This section determines, by r2SCAN+D3(BJ) calculations in the unnamed plane-wave code, the biaxial strain in the (100) plane that brings the volume per atom of FeC5O5 (C2/c) to 15.611 Å³ within 0.050 Å³. Only the settings -2.4, -1.2, 0, +1.2 and +2.4 % can be computed.

Starting at 0 %, the result is 15.039 Å³. Present result: too low. Relevant relation: stretching a crystal usually gives it more volume. Next setting: +1.2 %. Result at +1.2 %: 15.312 Å³.

From the last two runs a linear estimate gives about +2.5 %, so the next run is at +2.4 %, the nearest setting to it. It returns 15.588 Å³. The result lies within the tolerance, so the search ends here.